The task is to find the strain along [100] under uniaxial stress that brings the transverse strain of W2Mo3 (C2/m) to −0.362 % within 0.070 %. To this end, calculations were performed with SevenNet-0 in SevenNet 0.13.0. Runs are possible at -1.5, -0.75, +0.75 and +1.5 % and at no other settings.

The initial run was made at −0.75 % and produced 0.352 %.

It is established that a crystal that is stretched in one direction usually shrinks across it. Given that the value so far is too high, the next setting to examine is +0.75 %, and its result is −0.381 %. This lies within the tolerance of the target, and the search is concluded after two runs.